### Screening crystals of space group I4/mcm for a target volume per atom

Our goal is a crystal with a volume per atom of 13.616 Å³, within 0.500 Å³, among 10 crystals of space group I4/mcm. With PBEsol in VASP, we calculate one candidate at a time until we find one.

Below you find the mean atomic mass of each candidate, taken as known before the search starts.

| candidate | mean atomic mass (u) |
|---|---|
| PdGe2 | 83.89 |
| VSb2 | 98.15 |
| La3In4I | 125.36 |
| Ca3TiO5 | 27.57 |
| CaZrO3 | 35.86 |
| Nb5SiB2 | 64.28 |
| Cd2Pd | 110.41 |
| YAlO3 | 32.78 |
| ZnCdTe2 | 108.25 |
| InP | 72.90 |

The choice of candidates is guided by earlier results for crystals of space group I4/mcm, in which a higher mean atomic mass mostly comes with a larger volume per atom.

1. We start with Ca3TiO5, whose volume per atom comes out as 12.916 Å³.
2. Since we are below the target, the next candidate should have a higher mean atomic mass. We choose CaZrO3, whose mean atomic mass is 35.86 u, and get 13.029 Å³.
3. From the last two results, a linear estimate gives a mean atomic mass of roughly 78.92 u. Among the candidates left, PdGe2 is nearest with 83.89 u. The result is 16.485 Å³.
4. Since we are above the target, the next candidate should have a lower mean atomic mass. We choose Nb5SiB2, whose mean atomic mass is 64.28 u, and get 13.909 Å³.

The search among the crystals is complete, since this one meets the target of 13.616 Å³.